### Selecting from crystals of space group P31m by band gap

Using HSE06 in VASP 6.6.1, we calculate the band gap of 12 crystals of space group P31m one at a time until we find one that reaches 4.1 eV within 0.1 eV. The crystal structures used here had been relaxed beforehand with PBEsol.

The table below lists the mean atomic mass of every candidate, which is known in advance.

```
candidate     mean atomic mass (u)
ScAl2Ga3N6                      33
Sn3TeSe5                        98
Mg2Zn3CdS6                      46
ScGa3In2N6                      47
Hg6TeS5                        124
Al2Ga3InSb6                     92
Zn6TeS5                         57
ScAl2B3N6                       18
Cd6TeS5                         80
Zn3SiGe2C3S3                    42
ScAl2In3N6                      44
In6SbAs2P3                      88
```

Since earlier results for crystals of space group P31m mostly pair a higher mean atomic mass with a smaller band gap, we can use the mean atomic mass to steer the search among these candidates.

We start with Hg6TeS5, whose band gap comes out as 0.3 eV.

Since the value is too low, the search turns to a lower mean atomic mass, choosing Zn3SiGe2C3S3 (42 u). It gives 2.4 eV.

To raise the result, a candidate with a lower mean atomic mass is selected: ScAl2B3N6 (18 u), giving 4.9 eV.

A linear estimate from the last two results places the target near a mean atomic mass of 26 u. Among those left, ScAl2Ga3N6 comes closest with 33 u, and the calculation gives 4.1 eV.

That falls within the tolerance, so the search ends here with this crystal after four runs.